Calculations with EAM in LAMMPS 22 Jul 2025 determine the biaxial strain in the (001) plane at which AlNi (CsCl type) has a strain normal to the plane of -0.999 %, to within 0.200 %. The available settings are limited to -1.5, -0.75, +0.75 and +1.5 %.

Run 1 at -0.75 % yields 1.193 %. The result so far is too high, and a crystal that is stretched in a plane usually gets thinner across it. This points to +1.5 %, which gives -1.955 %. A straight line through the last two runs reaches the target at about +0.82 %. The nearest available setting, +0.75 %, gives -1.045 %. The run at +0.75 % meets the target of -0.999 % with -1.045 %, after three runs.